Searching among crystals of two elements for a target density

The task is to find, among 8 crystals of two elements, one whose density is 5.074 g/cm³ to within 0.200 g/cm³. Each candidate is calculated in turn with HSE12s+SOC in the unnamed plane-wave code.

To guide the search we use the mean atomic mass, already known for each candidate and listed below.

| candidate | structure | mean atomic mass (u) |
|---|---|---|
| MoP | NiAs type | 63.5 |
| TaSi2 | Cmcm | 79.0 |
| MoN | P6_3mc | 55.0 |
| ZrSi2 | Cmcm | 49.1 |
| ScSi2 | Cmcm | 33.7 |
| MoC | NiAs type | 54.0 |
| TiSi2 | Cmcm | 34.7 |
| MoAs | NiAs type | 85.4 |

Earlier results for crystals of two elements suggest a trend: a higher mean atomic mass usually comes with a higher density. The choice of candidates follows this trend.

The search starts at ScSi2, and the density we obtain is 3.364 g/cm³. The result is below the target, so the next candidate should have a higher mean atomic mass. We take ZrSi2, whose mean atomic mass is 49.1 u, and get 4.939 g/cm³. This crystal is the one we were looking for, since its result lies within the tolerance of the target.